Identifying a crystal with a given band gap among crystals of space group C2 that contain selenium

The target is a band gap of 0.712 eV ± 0.080 eV. Among 12 crystals of space group C2 that contain selenium, candidates are calculated one by one using r2SCAN (GPAW). The mean nearest-neighbour distance of the candidates, known from previous calculations, is listed below.

\begin{tabular}{lr}
\hline
candidate & mean nearest-neighbour distance (Å) \\
\hline
NaIn2CuTe2Se2 & 2.584 \\
Li2Ga2TeSe3 & 2.477 \\
Zn2Cu4GeSnSe8 & 2.425 \\
SiGeSn2Se4S4 & 2.269 \\
Cd4Hg2Te4SeS & 2.715 \\
In2CuAgTe2Se2 & 2.559 \\
ZrGeSn2Se4S4 & 2.377 \\
Zn4Hg2Te4SeS & 2.557 \\
AlGaCu2Se2S2 & 2.320 \\
In2CuAuTe2Se2 & 2.557 \\
TiGeSn2Se4S4 & 2.323 \\
AlGaCu2Te2Se2 & 2.474 \\
\hline
\end{tabular}

Earlier results for crystals of space group C2 that contain selenium show that a larger mean nearest-neighbour distance mostly accompanies a smaller band gap. This trend guides the choice of candidates.

The search starts with Li2Ga2TeSe3: 2.500 eV. The next candidate, Cd4Hg2Te4SeS, has a larger mean nearest-neighbour distance of 2.715 Å, chosen because the last result was too high. Its result is 0.506 eV. The last value lies below the target. Moving to a smaller mean nearest-neighbour distance, NaIn2CuTe2Se2 (2.584 Å) is calculated, and 0.671 eV is obtained. As this result lies within tolerance of the target value, this crystal is the one sought.